Finding a prescribed density within crystals that contain nickel

We look among 11 crystals that contain nickel for one with a density of 7.34 g/cm³, within 0.10 g/cm³. The candidates are calculated one after the other with PBEsol, using GPAW. As a guide, the table below shows the mean atomic mass of each candidate, known beforehand.

| candidate | structure | mean atomic mass (u) |
|---|---|---|
| LaNi3Cu2 | P6/mmm | 74 |
| NiIrGe2 | Pmc2_1 | 99 |
| CoNiSi2 | Pmm2 | 43 |
| Zn4Ni | Im-3m | 64 |
| TiNiSiGe | Pm | 52 |
| NiCu2Sn | Amm2 | 76 |
| Fe3NiAs4 | Pm | 66 |
| MgNiSb | half-Heusler | 68 |
| Al5Ni | R-3c | 32 |
| In2Ni2Pd | P3m1 | 91 |
| Co2NiPdGe4 | Pm | 72 |

Within crystals that contain nickel, earlier calculations suggest that a higher mean atomic mass usually comes with a higher density. That tendency guides which candidate is tried next.

For the first candidate, In2Ni2Pd, the density comes out at 9.35 g/cm³.

The result is above the target. We therefore move to a lower mean atomic mass and take Co2NiPdGe4 (72 u), which gives 8.76 g/cm³.

Since the value exceeds the target, the next candidate should have a lower mean atomic mass. This is Fe3NiAs4, at 66 u, which yields 8.35 g/cm³.

The last two results, taken on a straight line, point to a mean atomic mass of about 51 u. We therefore take TiNiSiGe, whose mean atomic mass of 52 u is nearest, and obtain 6.17 g/cm³.

Assuming a straight line through the last two results gives an estimated mean atomic mass of 60 u. Of the candidates still open, Zn4Ni, with 64 u, is closest. It gives 6.62 g/cm³.

This brings the search to a close after five runs. The target was 7.34 g/cm³, and the results indicate that the wanted crystal should have a mean atomic mass between 64 u and 66 u. Since no untried candidate lies between these values, nothing further is computed. The best approach came from Zn4Ni, at 6.62 g/cm³.